To find the strain along [0001] under uniaxial stress that brings the mean nearest-neighbour distance of GaCuO2 (R-3m) to 1.917 Å within 0.002 Å, runs with LDA in CP2K are made at several settings. Runs could be performed at 0, +1.2, +2.4 and +3.6 % and at no other settings.

To begin with, a run at 0 % gives 1.873 Å. The value so far was too low. Since stretching a crystal usually moves its atoms apart, the next run moved to +1.2 %, which gave 1.886 Å. The last two runs, joined by a straight line, point to about +4.1 %. The closest available setting, +3.6 %, gives 1.916 Å. The result falls within the tolerance, which concluded the search.